We sought the strain along [001] under uniaxial stress at which the density of MoO3 (P2_1/m) reached 4.807 g/cm³ to within 0.006 g/cm³, using r2SCAN+rVV10 calculations in the unnamed plane-wave code. Only the settings -1.5, -0.75, 0, +0.75 and +1.5 % were accessible to the calculations.

The search began at 0 %, with a result of 4.840 g/cm³. So far the value had been too high. As stretching a crystal usually lowers its density, the search continued at +1.5 %, where the result was 4.782 g/cm³.

A straight line through the last two runs reached the target at about +0.85 %. The nearest available setting was +0.75 %, which gave 4.811 g/cm³. This met the target of 4.807 g/cm³ within the tolerance after three runs in total.